## Search over biaxial strain in the (0001) plane for a target density of Al4GaInN6 (P3m1)

The question addressed was at what biaxial strain in the (0001) plane the density of Al4GaInN6 (P3m1) would be 4.569 g/cm³, with a tolerance of 0.007 g/cm³. It was answered by a series of PBEsol calculations in VASP. The calculations were restricted to -0.75, 0, +0.75 and +1.5 %, and no other settings were available.

At +0.75 %, the initial calculation yielded 4.522 g/cm³. The current value was too low, and because stretching a crystal usually lowers its density, the search turned to the side this implied. At -0.75 % the result was 4.621 g/cm³. A straight line through the last two results reached the target at about +0.04 %. The nearest available setting was 0 %, which gave 4.570 g/cm³. This met the target of 4.569 g/cm³ within the tolerance, and no further runs were made.